Candidates are taken from 13 crystals that contain germanium and calculated one by one with the unnamed code at the r2SCAN+rVV10 level, until one has a density of states near the Fermi level within 0.010 states/eV per atom of 0.216 states/eV per atom. Before the property calculations, each structure was relaxed with PBEsol.

Mean atomic mass of the candidates, known in advance:

| candidate | structure | mean atomic mass (u) |
|---|---|---|
| Pt4Si3Ge | Pm | 117 |
| Co4Si3Ge | Pm | 49 |
| CoAgGe2 | Pmn2_1 | 78 |
| Sr2CrGeO6 | P-3m1 | 40 |
| CoNiRuGe6 | Imm2 | 73 |
| SiGe3Sn4 | Pm | 90 |
| Pd4Si3Ge | Pm | 73 |
| Pd2Pt2Si3Ge | Pm | 95 |
| CoNiSiGe | P2_1 | 55 |
| Ni2Pt2Si3Ge | Pm | 83 |
| Ni2SiGe | P2_1 | 55 |
| Ti2Pt2Si3Ge | Pm | 80 |
| Ge3Sn4Pb | Pm | 112 |

In earlier results for crystals that contain germanium, mean atomic mass and density of states near the Fermi level mostly move in opposite directions: a higher mean atomic mass means a lower density of states near the Fermi level. This informs which candidate is tried.

1. The search starts with CoNiSiGe, which gives 0.416 states/eV per atom.
2. Above target. A candidate with a higher mean atomic mass is taken: Ni2Pt2Si3Ge, mean atomic mass = 83 u, giving 0.222 states/eV per atom.

This is the crystal being searched for, and the search ends.